## How to tune the minimum direct gap of MgCl2 (single layer) through the biaxial strain in its plane

Our goal is a minimum direct gap of 6.29 eV for MgCl2 (single layer), within 0.01 eV, and the setting we can change is the biaxial strain in its plane. We find it by running WC calculations in SIESTA. The settings available to us are limited to -0.5, 0, +0.5 and +1 %, so the search has to stay within these values.

As a starting point we choose 0 %, and the calculation gives 6.32 eV.

The result is higher than we want, but one run cannot tell us the direction to take. We therefore make a second run at +1 %, which gives 6.25 eV.

A straight line through the last two runs reaches the target at about +0.43 %. The nearest setting available is +0.5 %, and it gives 6.29 eV.

Because this is within the tolerance, the search is finished after three runs.